We look for the biaxial strain in the (0001) plane at which GaP (wurtzite) has a volume per atom of 19.92 Å³, within 0.03 Å³, using PET-MAD-S 1.6 in UPET. The set of possible settings is limited to -1.5, -1, -0.5 and 0 %.

At 0 %, the first result is 20.24 Å³. Our value is too high. It is known that stretching a crystal usually gives it more volume. Following that, we try -0.5 % and obtain 20.07 Å³. A straight line through the last two runs reaches the target at about -0.94 %. The nearest available setting is -1 %, which gives 19.91 Å³. That is close enough to the target of 19.92 Å³, and the search stops.

The table below lists every run described above, in the order in which it was made.

```
strain (%)  volume per atom (Å³)
0                          20.24
-0.5                       20.07
-1                         19.91
```